Our target is a transverse speed of sound of 2.99 km/s for TiPtGe (half-Heusler), within 0.06 km/s, and the setting to vary is the share of Pt replaced by Ni. Each run is a PBEsol calculation in the unnamed code. The calculations can only be run at a fixed set of settings, however: 0, 25, 50, 75 and 100 %.

Starting at 100 %, we obtain 3.66 km/s.

The search began at an extreme setting, and the result came out too high. That leaves settings on one side only. Trying 50 % next gives 2.97 km/s. That is within the tolerance, so the search stops here.